This entry records the search for a crystal, among 14 crystals that contain tin, with a minimum direct gap of 2.8 eV, within 0.1 eV. The minimum direct gap is calculated with SCAN in VASP 6.6.1, one candidate at a time. The table below shows the mean nearest-neighbour distance of each candidate, as obtained in earlier calculations.

| candidate | structure | mean nearest-neighbour distance (Å) |
|---|---|---|
| CsSnI3 | cubic perovskite | 3.3691 |
| GeSn5N8 | F-43m | 2.0561 |
| SiGe2Sn | I-42d | 2.4681 |
| CsSnI2Br | P4/mmm | 3.2596 |
| HfSn3O8 | P-42m | 2.0160 |
| KSnAs | P6_3mc | 2.9183 |
| SiSn | P-6m2 | 2.4794 |
| Ba2TiSnO6 | Fm-3m | 2.1710 |
| HfSnO4 | Cc | 1.9158 |
| Cs2SnCl6 | Fm-3m | 2.7216 |
| ZrTiSn2O6 | P4mm | 2.0242 |
| SnSiO4 | Pmn2_1 | 1.8523 |
| Si7Sn | P-4m2 | 2.3879 |
| Sn4Pb2Se5S | Cm | 2.8321 |

Previous results for crystals that contain tin suggest that the minimum direct gap is mostly smaller when the mean nearest-neighbour distance is larger, and the candidates are chosen accordingly.

For the first candidate, SiSn, the calculation yields 0.3 eV. With the value too low, SnSiO4 is chosen next for its smaller mean nearest-neighbour distance of 1.8523 Å. The calculation returns 2.8 eV. The result is within the tolerance, and the search ends with this crystal.